**Search among crystals that contain yttrium for a given band gap**

We search 13 crystals that contain yttrium for a band gap of 4.6 eV, within 0.2 eV. One candidate is calculated at a time, with PBE in Quantum ESPRESSO. Before these calculations, all structures had been relaxed with r2SCAN.

Known mean atomic mass of each candidate:

```
candidate         structure  mean atomic mass (u)
YTaGe2               Pmc2_1                103.78
YScTa2O8                 P2                 51.98
Y2Al3BN6                 Cm                 29.47
YRh3B                 Pm-3m                 81.69
YTaSiGe              Pmc2_1                 92.64
YSF                    R-3m                 46.65
YTiO3      cubic perovskite                 36.95
YTaSi2               Pmc2_1                 81.51
Y2ScAlO6             P4/mmm                 34.57
YScSi2O7                 C2                 27.46
YSeF                   R-3m                 62.29
Y2Tl2S3O                 Pm                 87.34
K2Y2S3O                  Pm                 46.02
```

For crystals that contain yttrium, earlier results link the two properties. Those with a higher mean atomic mass mostly have a smaller band gap. The next candidate is chosen on this basis.

We start with YScTa2O8. It gives 4.2 eV.

Below the target, so we move to a lower mean atomic mass. K2Y2S3O has 46.02 u and gives 2.3 eV.

The result for K2Y2S3O moved away from the target, against the rule of thumb. So mean atomic mass is not all that counts. The search goes on. Since the result is too low, the next candidate has a lower mean atomic mass. It is YScSi2O7, whose mean atomic mass is 27.46 u. The calculation gives 4.7 eV.

The search is complete. This is the crystal it was looking for.